This search varies the biaxial strain in the (0001) plane for CaZn2As2 (P-3m1). The target is a band gap of 2.031 eV, give or take 0.008 eV. The calculations use PBE0 in PySCF. The crystal structures were relaxed beforehand with PBEsol. We can run at -3, -2, -1 and 0 %. No other settings are possible.

A run at 0 % comes first. It gives 1.864 eV. The first run at an extreme setting gave a value that was too low. This leaves settings on one side only. We therefore try −2 %. The result is 2.013 eV. The direction was right, the step too short. So we continue to −3 %. The result is 2.033 eV. The result lies within the tolerance. No further runs are needed. Exactly 2.031 eV would fall at about −2.90 %, interpolated between the runs.

All runs described above are listed here in order.

```
strain (%),band gap (eV)
0,1.864
-2,2.013
-3,2.033
```